At which pressure does the density of CdPtH6 (R-3) come to 7.561 g/cm³, within 0.050 g/cm³? I answered this with calculations using PBEsol in VASP. Only 0, 1.5, 3 and 6 GPa can be used as settings.

I started at 0 GPa, which gives 7.292 g/cm³.

At this point the result was too low. It is known that pressure raises the density, so the next run used 1.5 GPa and gave 7.593 g/cm³.

This is within the tolerance of the target, so I stopped the search here.

An interpolation between the runs places exactly 7.561 g/cm³ at about 1.34 GPa.